Target minimum direct gap for MgZnO2 (C2/m): a search over the strain along [010] under uniaxial stress

This section describes how I searched for the strain along [010] under uniaxial stress at which the minimum direct gap of MgZnO2 (C2/m) equals 1.920 eV within 0.008 eV, with calculations at the PBEsol level in the unnamed code. Only 0, +1, +2 and +3 % can be used as settings.

The first run, at 0 %, gives 1.975 eV. First run: an extreme setting, and the value is too high. There is nothing further out in that direction, so the search moves the other way. +2 % gives 1.871 eV. Drawing a straight line through the two most recent results puts the target at roughly +1.1 %. The nearest setting I can use is +1 %. It gives 1.922 eV. That is close enough to the target of 1.920 eV, and no further runs were needed.